Calculations with SevenNet-l3i5, run in SevenNet, are used here to find which of 12 crystals of space group Pm that contain tin has a maximum zone-centre phonon frequency without LO shift of 447.8 cm⁻¹, within a tolerance of 30.0 cm⁻¹, testing one candidate at a time. Previous calculations have established the mean nearest-neighbour distance of every candidate. These values are collected in the following table.

| candidate | mean nearest-neighbour distance (Å) |
|---|---|
| Si5SnPbC5 | 1.9642 |
| Si3Sn | 2.4265 |
| Cd3HgPd3Sn | 2.8081 |
| Pd3PtGe2Sn2 | 2.6164 |
| Si2Ge3SnN8 | 1.8105 |
| Cu9Ag3Sn4 | 2.6679 |
| Ag2PdSn | 2.8769 |
| ZrHfSn2O8 | 2.0627 |
| Ni3PtSi2Sn2 | 2.4012 |
| SiGeSn2O8 | 1.9178 |
| Si2GeSnO8 | 1.8500 |
| CoAg4PdSn2 | 2.8197 |

Earlier results for crystals of space group Pm that contain tin show that those with a larger mean nearest-neighbour distance mostly have a lower maximum zone-centre phonon frequency without LO shift. This trend guides the choice among the candidates.

For CoAg4PdSn2, tried first, the maximum zone-centre phonon frequency without LO shift is 164.8 cm⁻¹.

Since the value falls short, the search moves to Si3Sn, whose mean nearest-neighbour distance of 2.4265 Å is smaller. It gives 443.8 cm⁻¹.

This is close enough to the target of 447.8 cm⁻¹, so this crystal is the one the search was looking for, found after two runs.